Finding the biaxial strain in the (100) plane that gives Ti6AlInC2 (Pmma) the wanted volume per atom

This page tracks a search: what biaxial strain in the (100) plane brings the volume per atom of Ti6AlInC2 (Pmma) to 15.132 Å³, to within 0.050 Å³? The calculations use PBEsol in GPAW. Only -1.5, 0, +1.5 and +3 % are available as settings for the runs.

Starting at 0 %, we obtain 14.501 Å³. So far the result is too low. We know that stretching a crystal usually gives it more volume, so the next run uses +3 % and gives 15.124 Å³. This lies within the tolerance, so the search stops here after two runs.